This section searches 12 films that contain phosphorus for an ionisation energy of 6.321 eV, with a tolerance of 0.050 eV. The ionisation energy of each candidate is computed in turn with VASP at the HSE06 level. The calculations used crystal structures relaxed with r2SCAN.

From earlier calculations, the band gap of each candidate is known. The values are given in the following table.

```
candidate,crystal structure,film,band gap (eV)
AlIn2SbP2(010),Imm2,6.4 Å,0.40
AlGa3InP5(11-20),R3m,5.9 Å,1.19
In3SbP2(010),Imm2,19.3 Å,0.99
B3AsP2(11-20),P3m1,8.1 Å,1.31
B5Sb2AsP2(11-20),R3m,6.9 Å,1.02
MgGeP2(010),Pna2_1,4.1 Å,2.33
AlGa3PN3(010),Cm,8.3 Å,2.30
AlP(110),zinc blende,17.4 Å,1.89
Al2PN(11-20),P3m1,10.5 Å,1.82
Al5As3P2(11-20),R3m,4.0 Å,2.85
AlInP2(100),Pmn2_1,6.0 Å,1.88
Sr2Au2AsP(11-20),P-6m2,11.0 Å,0.45
```

The choice was guided by earlier results for films that contain phosphorus, in which a larger band gap mostly comes with a higher ionisation energy. Starting with AlInP2(100), the calculated ionisation energy is 5.961 eV. Because the result is too low, AlGa3PN3(010) is calculated next, as its band gap of 2.30 eV is larger. It gives 5.664 eV. This result for AlGa3PN3(010) does not follow the rule of thumb, as it is further from the target. Other factors besides band gap must matter. Because the result is too low, Al5As3P2(11-20) is calculated next, as its band gap of 2.85 eV is larger. It gives 6.309 eV. Since the result agrees with 6.321 eV, this crystal is the one that was looked for.